Adjusting the strain along [001] under uniaxial stress to set the mean nearest-neighbour distance of Ba2ZrPbO6 (P4/mmm)

The target is a mean nearest-neighbour distance of 2.3187 Å for Ba2ZrPbO6 (P4/mmm), with a tolerance of 0.0006 Å. We vary the strain along [001] under uniaxial stress and calculate each setting with SevenNet-0 in SevenNet. Only the settings -1, 0, +1 and +2 % can be computed, and the search is restricted to these values.

A first run at 0 % yields 2.3139 Å. The result so far is too low, and stretching a crystal usually moves its atoms apart. On that basis the search continues with +2 %, which returns 2.3203 Å. The target lies between the results at 0 % and +2 %, so we try +1 %, which lies between them. It gives 2.3184 Å. This is within the tolerance, so the search ends here.